Which of 10 crystals of space group P6_3/mmc has a minimum direct gap of 1.022 eV, within 0.090 eV? The minimum direct gap is calculated with PBE in CP2K 2026.2, one candidate at a time.

The formation energy of each candidate is known from earlier calculations and is listed below.

\begin{tabular}{lr}
\hline
candidate & formation energy (eV/atom) \\
\hline
InI & -0.60 \\
YN & -1.70 \\
Sr3BPO3 & -2.32 \\
Ba3ReH7 & -0.37 \\
Sr3ReH7 & -0.42 \\
Ca3BPO3 & -2.36 \\
NaCoO2 & -1.29 \\
YAlO3 & -3.25 \\
TiO2 & -3.01 \\
BaO & -2.48 \\
\hline
\end{tabular}

Among crystals of space group P6_3/mmc, a higher formation energy has mostly gone with a smaller minimum direct gap in earlier results, and the search uses this as a guide.

The calculation for InI comes first and yields 2.075 eV. Too high, so the search moves to a higher formation energy. The choice is Ba3ReH7, with −0.37 eV/atom, which gives 0.602 eV. A straight line through the last two results puts the target at a formation energy of about −0.44 eV/atom. Of the crystals left, Sr3ReH7 comes nearest (−0.42 eV/atom) and gives 0.968 eV. The result lies within the tolerance, so this crystal is the one sought. The search took three runs.